Calculations with PBEsol in the unnamed code are used to find the biaxial strain in the (001) plane at which NbC (rock salt) has a basal-plane Drude plasma energy of 7.48 eV, to within 0.02 eV. No settings other than -1.6, -0.8, +0.8 and +1.6 % were considered in the runs.

At -1.6 %, the first run yields 7.77 eV. A value that is too high was obtained in the first run, which used the extreme setting. Only one side is therefore left, and -0.8 % is run next, giving 7.67 eV.

A linear estimate from the last two runs places the target at about +0.72 %, so the nearest available setting, +0.8 %, is used. It gives 7.49 eV. The target is thus met within the tolerance after three runs.